The aim is to find the pressure at which the mean nearest-neighbour distance of C11F7 (C2/m) reaches 1.342 Å, within 0.001 Å. This is determined with optPBE-vdW calculations in VASP 6.6.1. Runs are available at 0, 2, 4 and 8 GPa and at no intermediate or further settings.

Starting at 2 GPa, the calculated value is 1.344 Å. It is known that pressure usually brings the atoms closer together. With the current value too high, this points to 8 GPa as the next setting. The run gave 1.338 Å. The straight line through the two most recent results crosses the target at about 4.0 GPa. At 4 GPa, the nearest setting available, the result is 1.342 Å. Since this is close enough to 1.342 Å, the search is complete.